The task is to find the pressure at which the density of SrCaSn2O6 (P4/mmm) reaches 6.203 g/cm³, within 0.020 g/cm³. This is answered by calculations with PET-OMAD-S in UPET 0.3.1. Runs are possible at 0, 4, 8 and 12 GPa, and at no intermediate or other setting.

The first run, at 0 GPa, gives 5.811 g/cm³. With the value too low, the choice of the next setting follows from physics: pressure raises the density. The run at 4 GPa gives 5.955 g/cm³. Drawing a straight line through the last two points puts the target near 10.9 GPa. The next run is therefore made at 12 GPa, the nearest available setting, and gives 6.207 g/cm³. This result is acceptable within the tolerance, which ends the search.